Following the Fermi velocity of TiRu (CsCl type) as the pressure changes, up to the target value

For TiRu (CsCl type), where does the Fermi velocity hit 7.266 ×10⁵ m/s, to within 0.010 ×10⁵ m/s, as we vary the pressure? We find out with PBE in CP2K 2026.2. Keep in mind, though, that runs are possible at 0, 1.5, 3, 4.5 and 6 GPa and nowhere in between.

The first run is at 0 GPa, and it comes out at 7.087 ×10⁵ m/s. An extreme setting was tried first, and its value is too low. The search therefore moves to the remaining side, starting with 1.5 GPa, which yields 7.140 ×10⁵ m/s. Drawing a straight line through the last two points puts the target near 5.1 GPa, so we go to 4.5 GPa, the closest available setting, and get 7.242 ×10⁵ m/s. That moved the right way but not far enough, so we go further, to 6 GPa, and get 7.291 ×10⁵ m/s. Neither neighbouring setting does the job. The result for 4.5 GPa and the one for 6 GPa bracket the target of 7.266 ×10⁵ m/s, but both are outside the tolerance, so the search stops without a match. The nearer one is 4.5 GPa, at 7.242 ×10⁵ m/s, and interpolating linearly between them puts the target at about 5.2 GPa.

If you want the whole sequence at a glance, every run so far is in the table below, in the order it was made.

```
pressure (GPa)  mean Fermi velocity (×10⁵ m/s)
0                                        7.087
1.5                                      7.140
4.5                                      7.242
6                                        7.291
```